The question addressed here is which strain along [100] under uniaxial stress brings the band gap of RbLiF2 (C2/c) to 6.555 eV, to within 0.004 eV, and it is answered by a series of PBE calculations with VASP 6.6.1. The geometries entering the calculations had been obtained earlier by relaxation with PBEsol. Within the present set of calculations, the setting can take only the values -1, 0, +1 and +2 %, and values in between are not accessible.

A first calculation at 0 % gives a value of 6.530 eV. Since the value is too low and a single point cannot indicate which way to proceed, a second run at +2 % follows. It gives 6.473 eV. A straight line through the last two runs reaches the target at about -0.9 %. The nearest available setting is -1 %, and there the calculation gives 6.554 eV. The target of 6.555 eV is thus met within the tolerance, which concludes the search.